Among 11 films that contain tellurium, we seek one with an ionisation energy of 5.299 eV (within 0.020 eV). Candidates are calculated singly, with PBE in VASP, until one meets this.

The table below lists the mean nearest-neighbour distance of each candidate, taken from earlier calculations.

```json
[
  {"candidate": "Zn2CdTe3(11-20)", "crystal structure": "P3m1", "film": "6.7 Å", "mean nearest-neighbour distance (Å)": 2.666},
  {"candidate": "InSbTe3(010)", "crystal structure": "Cc", "film": "12.2 Å", "mean nearest-neighbour distance (Å)": 2.813},
  {"candidate": "BeTe(11-20)", "crystal structure": "wurtzite", "film": "8.0 Å", "mean nearest-neighbour distance (Å)": 2.392},
  {"candidate": "Sb4Te3Se3(010)", "crystal structure": "C2/m", "film": "4.1 Å", "mean nearest-neighbour distance (Å)": 2.665},
  {"candidate": "KNaTe(001)", "crystal structure": "Pnma", "film": "9.4 Å", "mean nearest-neighbour distance (Å)": 3.177},
  {"candidate": "GaInTe2(11-20)", "crystal structure": "R-3m", "film": "4.3 Å", "mean nearest-neighbour distance (Å)": 2.898},
  {"candidate": "Cd3Hg3Te2S4(11-20)", "crystal structure": "–", "film": "7 Å, S at the surface", "mean nearest-neighbour distance (Å)": 2.641},
  {"candidate": "InAuTe2(11-20)", "crystal structure": "P3m1", "film": "4.6 Å", "mean nearest-neighbour distance (Å)": 2.696},
  {"candidate": "MgPbTeSe(11-20)", "crystal structure": "R3m", "film": "8.5 Å", "mean nearest-neighbour distance (Å)": 2.710},
  {"candidate": "Cd2TeS(11-20)", "crystal structure": "–", "film": "8 Å, Te at the surface", "mean nearest-neighbour distance (Å)": 2.607},
  {"candidate": "Zn5Te2Se2S(11-20)", "crystal structure": "R3m", "film": "8.3 Å", "mean nearest-neighbour distance (Å)": 2.441}
]
```

Since earlier results for films that contain tellurium show the ionisation energy mostly to be lower when the mean nearest-neighbour distance is larger, the candidates are chosen with this in mind. First, InSbTe3(010) is calculated, giving 5.089 eV. Since the value falls short of the target, the next candidate should have a smaller mean nearest-neighbour distance. This is MgPbTeSe(11-20), at 2.710 Å, which yields 5.077 eV. The result for MgPbTeSe(11-20) moved away from the target, against the rule of thumb, so mean nearest-neighbour distance is not all that counts. The search goes on. Since the value falls short of the target, the next candidate should have a smaller mean nearest-neighbour distance. This is Cd3Hg3Te2S4(11-20), at 2.641 Å, which yields 5.586 eV. Assuming a straight line through the last two results gives an estimated mean nearest-neighbour distance of 2.680 Å. Of the candidates still open, Zn2CdTe3(11-20), with 2.666 Å, is closest. It gives 5.280 eV. The result fits the target, so this is the crystal in question. In all, four runs were made.